Which of 11 crystals of space group P2 that contain silicon has a shear modulus of 100 GPa, within 2 GPa? The shear modulus is calculated with MACE-MPA-0 in MACE 0.3.16, one candidate at a time. Each candidate's formation energy is already known from past calculations. The table gathers them in one place.

| candidate | formation energy (eV/atom) |
|---|---|
| ZrHfCoNi3Si4 | -0.79 |
| ZrWSi4 | -0.37 |
| HfTaVSi6 | -0.42 |
| HfTaMoSi6 | -0.44 |
| Si2GeSn3O12 | -2.03 |
| HfTi3Si6Ge2 | -0.47 |
| SiSn3O8 | -1.98 |
| Zr2TiTaSi8 | -0.50 |
| ZrTaVSi6 | -0.45 |
| TiTaVSi6 | -0.50 |
| HfTiTaSi6 | -0.48 |

Among crystals of space group P2 that contain silicon, a higher formation energy usually goes with a higher shear modulus. The search uses this as a guide. The first candidate is HfTaMoSi6. Its shear modulus comes out at 128 GPa. That is too high, so the next candidate should have a lower formation energy. The choice is ZrHfCoNi3Si4, whose formation energy is -0.79 eV/atom. It gives 84 GPa. The result is too low. The next pick is HfTiTaSi6, with a higher formation energy of -0.48 eV/atom. It returns 119 GPa. This is above the target. A candidate with a lower formation energy should help, and Zr2TiTaSi8 has one, at -0.50 eV/atom. Its result is 99 GPa. This crystal matches 100 GPa closely enough. The search is over.